Which of 8 crystals of two elements has a minimum direct gap of 1.53 eV, within 0.05 eV? I calculate the minimum direct gap candidate by candidate with MS2 in VASP 6.6.1. Before these calculations, I had relaxed the crystal structures with PBE+D3(BJ).

The mean atomic mass is already known for each candidate:

| candidate | structure | mean atomic mass (u) |
|---|---|---|
| RuSe2 | Pa-3 | 86 |
| InTe | R3m | 121 |
| WS2 | P6_3/mmc | 83 |
| SiP | Cmc2_1 | 30 |
| InSe | R3m | 97 |
| WS2 | R3m | 83 |
| MoSe2 | P6_3/mmc | 85 |
| TiO2 | CdI2 type | 27 |

For crystals of two elements, earlier results show the mean atomic mass and the minimum direct gap mostly moving in opposite directions: a higher mean atomic mass, a smaller minimum direct gap. I choose the candidates with this in mind.

1. I start with InSe. Its minimum direct gap comes out as 0.64 eV.
2. With the result below the target, I go to a lower mean atomic mass and calculate WS2 (P6_3/mmc) (83 u). It gives 1.90 eV.
3. From a straight line through the previous two points, I expect the target at a mean atomic mass of roughly 87 u. I calculate RuSe2 (86 u), the nearest one left, and obtain 0.67 eV.
4. The last value is too low. I continue with MoSe2, whose mean atomic mass of 85 u is lower, and get 1.49 eV.

This is the crystal sought. The search is complete.